A target ionisation energy among films that contain aluminium

This search goes through 14 films that contain aluminium one at a time, calculating the ionisation energy with PBEsol in VASP, until one reaches 6.2 eV within 0.1 eV.

The band gap of each candidate is already known from earlier calculations:

```
candidate,crystal structure,film,band gap (eV)
Al2O3(0001),R-3c,17.4 Å,4.9
Al2CS(11-20),R3m,3.4 Å,1.8
AlGaSbAs(11-20),R3m,4.2 Å,1.4
AlB3As2P2(010),Cm,6.8 Å,0.3
AlGa3As3P(11-20),R3m,9.9 Å,0.7
AlIn4As3P2(100),I-4m2,4.2 Å,1.6
Al4GaAs5(100),I-4,9.0 Å,0.5
Al2In3As3P2(11-20),R3m,4.1 Å,1.7
Al4InP5(11-20),R3m,3.9 Å,2.1
AlGaInP3(11-20),P3m1,9.9 Å,1.0
AlGa3As2P2(11-20),R3m,9.8 Å,0.8
LiAlS2(11-20),P3m1,7.5 Å,2.7
Al3Ga2As3P2(100),Imm2,7.9 Å,1.0
Al3In2As3P2(11-20),R3m,8.1 Å,1.2
```

For films that contain aluminium, earlier results show that a larger band gap mostly goes with a higher ionisation energy. The choice of candidate follows this.

We began with Al3Ga2As3P2(100), which gives 5.3 eV. That is too low, so next is a crystal with a larger band gap: LiAlS2(11-20), at 2.7 eV. It gives 6.2 eV. This crystal matches the target of 6.2 eV, and the search stops.